# Screening crystals of space group R3 for a target formation energy

This example shows how to search 8 crystals of space group R3 for a formation energy of -0.63 eV/atom, to within 0.05 eV/atom, by calculating the formation energy of one candidate at a time with PBEsol in VASP. From earlier calculations we already know the volume per atom of each candidate:

```
candidate	volume per atom (Å³)
GaAu4Sb	19.0
FeRuSb2O6	12.1
Fe4Si3Sn	12.1
Fe2SnPbO6	11.8
Cd3Au9SnPb2	21.2
ZnSiBi2O6	11.4
Pt3Te4S2	21.9
NiIr3Si4	12.8
```

We can use earlier results for crystals of space group R3 here: those with a larger volume per atom mostly have a higher formation energy, so this guides the choice.

We start with FeRuSb2O6, whose formation energy comes out as -1.12 eV/atom. That is too low, so we pick a crystal with a larger volume per atom: NiIr3Si4, whose volume per atom is 12.8 Å³. It gives -0.62 eV/atom. That is close enough to the target of -0.63 eV/atom, so the search ends with this crystal.